The goal is an in-plane Young's modulus of 15.8 N/m, within 2.0 N/m. The candidates are 11 sheets that contain iodine. We calculate them one after the other with r2SCAN, using VASP.

For each candidate, the mean nearest-neighbour distance is known from earlier work. Here are the values.

| candidate | mean nearest-neighbour distance (Å) |
|---|---|
| YTeI | 3.056 |
| BiTeI | 3.126 |
| FeI2 | 2.828 |
| GeI2 | 3.015 |
| BiSbI6 | 3.049 |
| NbS2I2 | 2.488 |
| CaSnI2F2 | 2.711 |
| PbI2 | 3.256 |
| BiIO | 2.695 |
| PbIF | 2.829 |
| SrSnI2F2 | 2.792 |

This rule holds for sheets that contain iodine in earlier results: if the mean nearest-neighbour distance is larger, the in-plane Young's modulus is mostly lower. It guides the search. Candidate 1 is GeI2. We get an in-plane Young's modulus of 25.5 N/m. The result is too high. Next comes a crystal with a larger mean nearest-neighbour distance. We take BiTeI (3.126 Å) and get 27.9 N/m. The result for BiTeI moved away from the target. This goes against the rule of thumb. So the mean nearest-neighbour distance is not all that counts. We continue the search. We need a lower result, so we take PbI2, with a larger mean nearest-neighbour distance of 3.256 Å. The calculation gives 14.6 N/m. This is the crystal we were looking for.